The question here is which of 14 crystals that contain sulfur has a formation energy of −0.24 eV/atom, within 0.03 eV/atom. The formation energy is calculated with rev-vdW-DF2 in Quantum ESPRESSO, for one candidate at a time.

Previous calculations have already established the volume per atom of the candidates, and these values are listed here.

```
candidate   structure  volume per atom (Å³)
WMo3S8          P-6m2                  18.0
ZnCdSeS          Amm2                  20.8
Ge2SeS         Pmc2_1                  22.2
NbReW2S8         Pmm2                  18.1
GeSb4S4         P-3m1                  25.0
NbS2              R3m                  19.3
WSn3Se5S3        P3m1                  23.8
Si2PbS             Cm                  24.9
Nb2Mo2Se7S       P3m1                  21.0
Ge4Te2SeS          Cm                  25.2
Hf2MoTe3S3         Cm                  23.9
Ga2SeS          P-3m1                  23.4
InGe2SbS5        P3m1                  21.8
NbMoSe2S2       P-6m2                  19.9
```

Previous calculations on crystals that contain sulfur indicate that the formation energy is mostly higher where the volume per atom is larger. This relation, limited to crystals that contain sulfur, is used to choose the next candidate.

We begin with ZnCdSeS, for which the calculation gives −0.39 eV/atom. Since the result falls short of the target, we turn to a larger volume per atom and take InGe2SbS5, with 21.8 Å³, which gives −0.44 eV/atom. With InGe2SbS5 the result moves away from the target rather than towards it. The volume per atom is thus not all that matters, though it still guides the further search. As the last result is too low, we move to Ga2SeS, whose volume per atom is larger at 23.4 Å³, and obtain −0.63 eV/atom. That Ga2SeS moves the result away from the target runs against the rule of thumb and indicates that more than the volume per atom is involved. The search continues from here. To raise the result, a crystal with a larger volume per atom is chosen, namely GeSb4S4 at 25.0 Å³, and it yields −0.25 eV/atom. That agrees with −0.24 eV/atom within the tolerance, so this crystal is the one we were looking for.